We want to find, among 11 crystals of space group Fd-3m, a crystal whose maximum atomic spin moment is 3.0 μB, allowing 0.1 μB. The maximum atomic spin moment is calculated for one candidate after another with PBE+U in VASP.

Earlier calculations give the volume per atom of each candidate, as listed below.

| candidate | volume per atom (Å³) |
|---|---|
| Mn2Zn2OF6 | 12.5 |
| Ni2Hg2OF6 | 13.2 |
| Y2V2O7 | 11.7 |
| V2Ir2O7 | 10.7 |
| V2Pt2O7 | 10.6 |
| Mn2Cu2OF6 | 12.5 |
| Cr2Bi2O7 | 13.8 |
| Mg2Co2OF6 | 11.5 |
| Co2Ru2O7 | 11.0 |
| KCrF4 | 13.3 |
| Gd3Co3C | 18.3 |

For crystals of space group Fd-3m, earlier results suggest that where the volume per atom is larger, the maximum atomic spin moment is mostly larger as well. That points us toward the next candidate.

We start with Y2V2O7, which gives 1.0 μB. The result falls short of the target. Next comes Cr2Bi2O7, with a larger volume per atom of 13.8 Å³, and it gives 3.7 μB. From a linear estimate based on the last two results, the target lies at a volume per atom of about 13.3 Å³. The nearest remaining candidate, KCrF4 with 13.3 Å³, gives 3.0 μB. That matches the target of 3.0 μB, so this crystal is the one sought.